Among 8 crystals of space group P-4m2, we look for one whose elastic constant C12 is 116.3 GPa, allowing 6.0 GPa. Each candidate's elastic constant C12 is calculated in turn using PBEsol in the unnamed code. Earlier calculations provide the volume per atom for each of the candidates, which we collect in the table below.

```
candidate    volume per atom (Å³)
Ga3CuP2Se2                   20.8
Al3CuAs2Se2                  22.1
Sr2CdSe2F2                   21.7
Ga3CuP2S2                    19.2
LiGa3As2Se2                  22.8
NbIr2Mo5                     15.3
TiIr2Mo5                     15.1
Ga3CuP2Te2                   23.2
```

To decide which candidate to try, we rely on earlier results for crystals of space group P-4m2, in which those with a larger volume per atom mostly have a lower elastic constant C12.

Al3CuAs2Se2 is calculated first, and its elastic constant C12 is 34.0 GPa. The value is too low. A smaller volume per atom should help, so we take NbIr2Mo5, whose volume per atom is 15.3 Å³, and obtain 177.8 GPa. The linear estimate from the last two results is a volume per atom of roughly 18.2 Å³. Among those left, Ga3CuP2S2, at 19.2 Å³, is nearest, and its calculation gives 36.0 GPa. After three runs, the search stops without finding the crystal it was meant to find. The rule behind the search and the values obtained so far place the wanted volume per atom between 15.3 Å³ and 19.2 Å³, but no remaining candidate has a volume per atom in that range. Of the crystals computed, NbIr2Mo5 came closest, with 177.8 GPa.